Looking for the right band gap among crystals that contain caesium

Out of 12 crystals that contain caesium, which one has a band gap of 0.8 eV, within 0.1 eV? We calculate band gap one candidate at a time with r2SCAN in GPAW. The table below collects the formation energy of the candidates, as found in earlier calculations.

| candidate | structure | formation energy (eV/atom) |
|---|---|---|
| CsTlICl | P4mm | -1.533 |
| CsICl2 | R-3m | -1.375 |
| CsKAl2F8 | P-4m2 | -3.485 |
| CsPt2Te3 | R-3m | -0.737 |
| CsAsBr4 | Cmmm | -1.018 |
| Cs3NaH4 | Pmmm | -0.188 |
| Cs2SnBr6 | Fm-3m | -1.584 |
| CsAlS2 | C2/c | -1.580 |
| CsZnBi | P4/nmm | -0.344 |
| CsHgAs3O6 | R3 | -1.195 |
| Cs3Sn2PbI9 | P-3m1 | -1.247 |
| CsRbGe2Br6 | Pm | -1.333 |

In crystals that contain caesium, the trend from earlier results is that the band gap is mostly smaller where the formation energy is higher. We'll let that guide the choice. Our first calculation is for CsTlICl, and it gives 3.0 eV. The value being too high, the search turns to CsZnBi, which has a higher formation energy (-0.344 eV/atom). Its calculated value is 0.0 eV. A linear estimate from the last two runs points to a formation energy of around -0.661 eV/atom. So next is CsPt2Te3, at -0.737 eV/atom, and the result is 0.8 eV. So the search stops here: this crystal is the one, found after three runs.